**Minimum optical phonon frequency across a set of crystals of space group P-3m1**

Among 12 crystals of space group P-3m1, a crystal with a minimum optical phonon frequency within 4.0 cm⁻¹ of 72.8 cm⁻¹ is sought. Each candidate is calculated in turn with PET-OMAD-S, using UPET 0.3.1.

The following table gives each candidate with its bulk modulus, taken from earlier calculations.

| candidate | bulk modulus (GPa) |
|---|---|
| HfTaN2 | 280.73 |
| Mg3Sb2 | 45.28 |
| La2SO2 | 93.88 |
| ZrTaN2 | 267.12 |
| Ir3Si2 | 242.57 |
| Sc5InN6 | 196.10 |
| Ag2W3O9 | 234.83 |
| ZrTa5C6 | 290.10 |
| WMoC2 | 358.94 |
| SnPb2S3 | 52.86 |
| Ba2SnS3 | 49.50 |
| Y3Si2Cl | 56.34 |

Since earlier results for crystals of space group P-3m1 mostly pair a higher bulk modulus with a higher minimum optical phonon frequency, the candidates are chosen accordingly.

1. For the first candidate, La2SO2, the minimum optical phonon frequency comes out as 78.8 cm⁻¹.
2. Being above the target, this calls for a lower bulk modulus. Y3Si2Cl, at 56.34 GPa, gives 90.9 cm⁻¹.
3. Against the rule of thumb, the value for Y3Si2Cl departs from the target. The bulk modulus is therefore only a partial guide, and the search continues. Being above the target, this calls for a lower bulk modulus. Mg3Sb2, at 45.28 GPa, gives 75.0 cm⁻¹.

This meets the target: Mg3Sb2, at 75.0 cm⁻¹.